## Search over the strain along [0001] under uniaxial stress for a target density of ZrHfNbN3 (P3m1)

At which strain along [0001] under uniaxial stress does the density of ZrHfNbN3 (P3m1) come to 9.50 g/cm³, within 0.01 g/cm³? This is determined with PBE in CP2K 2026.2. Calculations are available for 0, +1.5, +3 and +4.5 % only.

Starting at 0 %, a value of 9.67 g/cm³ is obtained.

The result is too high, and stretching a crystal usually lowers its density. The next setting is therefore +1.5 %, for which 9.62 g/cm³ is obtained.

From the last two runs, a straight line suggests about +5.1 %. The closest setting available is +4.5 %, which yields 9.50 g/cm³.

This is within the tolerance, and the search is ended.